## Search over pressure for a target density of BaInP (I4_1md)

Target: a density of 5.826 g/cm³ (within 0.030 g/cm³) for BaInP (I4_1md). The pressure is varied and each setting is calculated with LDA in SIESTA. Calculations are available only at 0, 1.5, 3 and 4.5 GPa.

A first calculation at 1.5 GPa yields 5.724 g/cm³. The current result is too low, and pressure raises the density. The search therefore moves to 3 GPa. This gives 5.888 g/cm³. Settings 1.5 GPa and 3 GPa are adjacent and their results enclose the target of 5.826 g/cm³. Neither lies within the tolerance, so the search ends without a match. The nearest result is 5.888 g/cm³, from 3 GPa. Interpolating linearly gives about 2.4 GPa.